The task is to identify, among 12 crystals that contain zirconium, a crystal whose band gap equals 1.19 eV within 0.07 eV. Calculations are performed with r2SCAN+D3(BJ) in the unnamed plane-wave code for one candidate at a time. To guide the search, we use the mean atomic mass, which is known for each candidate and is shown below.

| candidate | structure | mean atomic mass (u) |
|---|---|---|
| Zr3HfO8 | Pm-3m | 48 |
| Zr3Te2Se2S2 | C2 | 83 |
| ZrHf3Se3S5 | Cm | 85 |
| ZrHfSe2S2 | P3m1 | 82 |
| Zr2HfTe2Se2S2 | C2 | 93 |
| Zr2Te3Se | P-3m1 | 107 |
| Sr2ZrPdO6 | Fm-3m | 47 |
| ZrHf3Te5Se3 | Cm | 125 |
| ZrSe2 | P4_2/nmc | 83 |
| Zr3HfS8 | P-3m1 | 59 |
| ZrHf4Se8S2 | P3m1 | 100 |
| Zr4Se5S3 | P1 | 71 |

The choice of candidate follows a trend seen in earlier results for crystals that contain zirconium: where the mean atomic mass is higher, the band gap is mostly smaller.

The search starts with ZrHfSe2S2, whose band gap is calculated to be 0.93 eV.

The result is below the target, so we continue with Zr4Se5S3, a candidate with a lower mean atomic mass (71 u), and obtain 0.73 eV.

The calculation for Zr4Se5S3 does not follow the rule of thumb and leaves the value further from the target. The mean atomic mass is therefore not the sole factor, and the search continues. To raise the value toward the target, a crystal with a lower mean atomic mass is chosen next: Zr3HfS8, at 59 u, which gives 1.18 eV.

This lies within the tolerance around the target of 1.19 eV, so this crystal is the one sought, found after three runs.